I wanted one of 10 molybdenum-doped crystals with a maximum gap near the Fermi level of 1.13 eV, within 0.04 eV. The candidates were calculated one by one with HSE06 in the unnamed code.

Here is the distance to the site's neighbours for each candidate, taken from earlier calculations:

```
candidate   crystal structure                      defect  mean distance to neighbours (Å)
Bi2SeO2                I4/mmm  Mo-doped, cell of 25 atoms                             2.13
CdSiP2                  I-42d  Mo-doped, cell of 40 atoms                             2.37
ZnS               zinc blende  Mo-doped, cell of 32 atoms                             2.37
YTaO4                    C2/c  Mo-doped, cell of 24 atoms                             1.86
NbGaO4                   P2/c  Mo-doped, cell of 48 atoms                             1.97
ScV2AgO7                   C2  Mo-doped, cell of 33 atoms                             1.82
ZnSnP2                  I-42d  Mo-doped, cell of 40 atoms                             2.38
Cu2ZnSnSe4                I-4  Mo-doped, cell of 32 atoms                             2.44
Al2O3                    R-3c  Mo-doped, cell of 40 atoms                             2.06
SnS2                    Fd-3m  Mo-doped, cell of 48 atoms                             2.46
```

Among molybdenum-doped crystals, the earlier data show distance to the site's neighbours and maximum gap near the Fermi level mostly moving in opposite directions: a larger distance to the site's neighbours usually means a smaller maximum gap near the Fermi level. The choice of candidates follows that.

The first calculation is for Mo-doped CdSiP2. It gives 1.34 eV. That's too high, so next is a crystal with a larger distance to the site's neighbours: Mo-doped Cu2ZnSnSe4, at 2.44 Å. It gives 1.12 eV. This crystal fits 1.13 eV, which means the search is over after two runs.